Search over biaxial strain in the (001) plane for a target density of RuAs2 (Pnnm)

Calculations with SevenNet-l3i5+D3(BJ), performed in SevenNet 0.13.0, were used to establish at which biaxial strain in the (001) plane the density of RuAs2 (Pnnm) came to 8.22 g/cm³ within a tolerance of 0.01 g/cm³. No settings other than 0, +1, +2 and +3 % could be used for the runs.

A first calculation was carried out at 0 % and gave 8.31 g/cm³.

The current value was too high, and because stretching a crystal usually lowers its density, the search turned to the side this implied. At +1 % the result was 8.22 g/cm³. This value satisfied the tolerance set for the target, and the search finished after two runs in total.